Finding the biaxial strain in the (0001) plane that gives Zr2TeS3 (P3m1) the wanted density of states near the Fermi level

At which biaxial strain in the (0001) plane does the density of states near the Fermi level of Zr2TeS3 (P3m1) reach 0.42 states/eV per atom, within 0.01 states/eV per atom? We answer this with calculations using r2SCAN in VASP 6.6.1. Keep in mind that the structures were first relaxed with PBE+D3(BJ), and only then were the values calculated with another method. We can only run the calculations at the following settings: -3, -1.5, 0, +1.5 and +3 %. Values in between are not available.

We start at +3 % and get 0.31 states/eV per atom. Here is what we know so far: the first run used the end of the range, and its value is too low. The remaining settings all lie on one side of it. Trying 0 % next, we get 0.42 states/eV per atom. Good, that lies within the tolerance of the target value. The search ends here.